### Searching crystals that contain arsenic for a target Young's modulus

Among 9 crystals that contain arsenic, we seek one with a Young's modulus of 99 GPa, allowing a deviation of 4 GPa. Each candidate is calculated separately with SevenNet-l3i5, using SevenNet 0.13.0. The table below shows the formation energy of every candidate, as known from earlier calculations.

| candidate | formation energy (eV/atom) |
|---|---|
| GaAs (zinc blende) | -0.349 |
| Sr2NbAsO6 (P4/mmm) | -2.346 |
| TaWMoAsP2 (Cm) | -0.534 |
| Al3As2P (Imm2) | -0.554 |
| Zn4SiGe3As8 (C2) | -0.146 |
| In8As3P5 (Pm) | -0.230 |
| In7SbAs2P4 (Cm) | -0.209 |
| Al3AsP2 (P3m1) | -0.596 |
| B5SbAs4 (R3m) | 0.078 |

Among crystals that contain arsenic, earlier results indicate that a higher formation energy mostly goes with a lower Young's modulus, so the search was steered by the formation energy of each candidate.

1. For Zn4SiGe3As8, the first crystal tried, the result is 53 GPa.
2. That result is too low, so the next candidate is a crystal with a lower formation energy: Al3AsP2, whose formation energy is -0.596 eV/atom. It gives 98 GPa.

This crystal is the one that was looked for, and the search stopped here.